Pressure needed to reach a target minimum direct gap in ZrHf2O6 (P-3m1)

At which pressure does the minimum direct gap of ZrHf2O6 (P-3m1) reach 3.79 eV, within 0.01 eV? This is answered here by calculations with PBE in VASP. The runs were limited to 0, 5, 10 and 15 GPa, and any answer has to be chosen from among these settings.

We begin at 15 GPa, where the calculation gives 3.85 eV. The search began at one boundary of the settings, where the value proved too high. Moving to the only side left, it tries 10 GPa and finds 3.79 eV. This meets the target within the tolerance, and the search stops after two runs.